The target was a minimum direct gap of 1.3 eV, within 0.2 eV. The candidates were 10 crystals that contain boron. I calculated one at a time, with TASK in VASP 6.6.1. I didn't relax the structures with the method used here. They had been relaxed with HSE06 beforehand. The mean atomic mass is already known for every candidate. Here it is:

| candidate | mean atomic mass (u) |
|---|---|
| Ga2BAs2P (Imm2) | 55.2 |
| GaBN2 (R3m) | 27.1 |
| InBN2 (R3m) | 38.4 |
| AlBN2 (R3m) | 16.5 |
| ScBN2 (R3m) | 20.9 |
| Al3B3SbP2N3 (P31m) | 28.3 |
| Mg3BN3 (P4/mmm) | 18.0 |
| BP (zinc blende) | 20.9 |
| CuBSe2 (I-42d) | 58.1 |
| BN (zinc blende) | 12.4 |

I chose by mean atomic mass. In earlier results for crystals that contain boron, crystals with a higher mean atomic mass mostly have a smaller minimum direct gap.

The first run was for BP. It gave a minimum direct gap of 3.6 eV.

Too high. Next was InBN2, with a higher mean atomic mass of 38.4 u. The result was 1.6 eV.

The value was too high, so the next candidate needed a higher mean atomic mass. Ga2BAs2P has 55.2 u. Its result was 1.2 eV.

That matches 1.3 eV within the tolerance. This is the one. It took three runs.